Share of S replaced by Te as a means of setting the band gap of S (P3_121)

At what share of S replaced by Te does the band gap of S (P3_121) reach 1.8 eV, within 0.1 eV? We answer this with PBE+D3(BJ) calculations in GPAW 26.7.0 with local orbitals. Runs are limited to 0, 33.3, 66.7 and 100 %, and no intermediate settings are available.

Starting at 100 %, we obtain 0.0 eV.

At the extreme setting used first, the value was too low. Settings on one side are therefore the only ones left, and 66.7 % was tried next. It gave 0.5 eV.

Moving further in the same direction, to 33.3 %, is the next step, since the last one was right but insufficient. It gives 0.9 eV.

This step went the right way without reaching the target. Continuing in the same direction to 0 % gives 1.8 eV.

With this, the target of 1.8 eV is met within the tolerance, and the search stops here.